I looked for one of 14 crystals of two elements with a maximum zone-centre phonon frequency without LO shift of 134 cm⁻¹ within 10 cm⁻¹, calculating the candidates one by one with r2SCAN in the unnamed plane-wave code. For each candidate, the mean nearest-neighbour distance is known from earlier work, and I've listed it below.

| candidate | structure | mean nearest-neighbour distance (Å) |
|---|---|---|
| LaAs | rock salt | 3.1006 |
| OsO2 | rutile | 1.9454 |
| ScAl2 | cubic Laves | 2.8254 |
| TiSi | Cmmm | 2.6366 |
| VMo3 | Immm | 2.6901 |
| CaTl | CsCl type | 3.3408 |
| Ti2Cu | I4/mmm | 2.6912 |
| Cu3Pt2 | P-3m1 | 2.4719 |
| CrPt3 | Cu3Au type | 2.7551 |
| CuIr | P4/mmm | 2.6386 |
| Si3Ge5 | P3m1 | 2.4014 |
| TiMo2 | CdI2 type | 2.6926 |
| Ni5Sn | R32 | 2.5129 |
| SiGe | zinc blende | 2.4013 |

Earlier results for crystals of two elements show that those with a larger mean nearest-neighbour distance mostly have a lower maximum zone-centre phonon frequency without LO shift, and I used that to guide the choice.

I started with ScAl2, which came out at 474 cm⁻¹. With the result too high, I turned to CaTl, which has a larger mean nearest-neighbour distance (3.3408 Å), and obtained 131 cm⁻¹. This crystal fits the target, so no further candidates needed checking.